## Adjusting the share of Mg replaced by Cd to reach a required lattice parameter a of MgO (rock salt)

A lattice parameter a of 4.70 Å, within 0.03 Å, is targeted for MgO (rock salt) by varying the share of Mg replaced by Cd. All runs were made in VASP 6.6.1 with r2SCAN. Runs can only be performed at the following settings: 0, 25, 50, 75 and 100 %.

The initial run was done at 25 % and yields 4.39 Å.

As the result is too low and the direction is not yet clear from one point, 75 % was tried as well. This gives 4.64 Å.

The change was in the right direction but too small, so the next run was made further on, at 100 %. This gives 4.72 Å.

That lies within the tolerance, and no further runs were needed.